### The Debye temperature of crystals that contain aluminium: a search for a target value

Out of 10 crystals that contain aluminium, we look for a crystal whose Debye temperature comes to 426 K, allowing 20 K. Its Debye temperature is computed candidate by candidate with PET-OMAD-S in UPET. The table below lists, for each candidate, the mean nearest-neighbour distance obtained in earlier calculations.

| candidate | mean nearest-neighbour distance (Å) |
|---|---|
| HfAl3 (Cu3Au type) | 2.87 |
| TaAl7Rh3W (P312) | 2.67 |
| AlGa2InS6 (R3) | 2.40 |
| AlGaTeS2 (Cc) | 2.34 |
| TiAlC2 (P4/mmm) | 2.14 |
| Sc2AlBN4 (P4/mmm) | 1.94 |
| Al3Ru2 (I4/mmm) | 2.53 |
| Al3Rh (Cu3Au type) | 2.72 |
| Ti2AlRu (P4/mmm) | 2.67 |
| K4AlAgSn2 (C2/m) | 3.14 |

In earlier results for crystals that contain aluminium, a larger mean nearest-neighbour distance has mostly been accompanied by a lower Debye temperature. We use this trend to decide which of the candidates to examine. For the first candidate, K4AlAgSn2, the Debye temperature is found to be 164 K. That result is too low, so a crystal with a smaller mean nearest-neighbour distance comes next: Al3Rh, whose mean nearest-neighbour distance is 2.72 Å. It gives 423 K. This crystal is therefore the one the search was looking for.